Which of these 8 crystals that contain zinc has a minimum direct gap of 1.568 eV, within 0.060 eV? We calculate the minimum direct gap one candidate at a time with LDA (VWN) in FLEUR MaX-R8.1. The crystal structures were relaxed beforehand with r2SCAN.

The mean atomic mass is already known for every candidate and is listed below.

\begin{tabular}{lrr}
\hline
candidate & structure & mean atomic mass (u) \\
\hline
MgZnO2 & Pna2\_1 & 30 \\
Zn4Se3S & P-43m & 66 \\
Ca3ZnO4 & Imm2 & 31 \\
ZnO & rock salt & 41 \\
Zn3HgTe4 & P3m1 & 113 \\
ZnO & wurtzite & 41 \\
Zn2AlCuS4 & I-42m & 44 \\
ZnGeO3 & R3c & 37 \\
\hline
\end{tabular}

We lean on earlier results for crystals that contain zinc, in which a higher mean atomic mass mostly goes together with a smaller minimum direct gap.

1. The search opens with ZnGeO3. Its minimum direct gap is 1.740 eV.
2. That is too high, so we moved to a crystal with a higher mean atomic mass: Zn2AlCuS4, at 44 u. It gives 1.571 eV.

So this is the crystal we were looking for, and the search ends after two runs.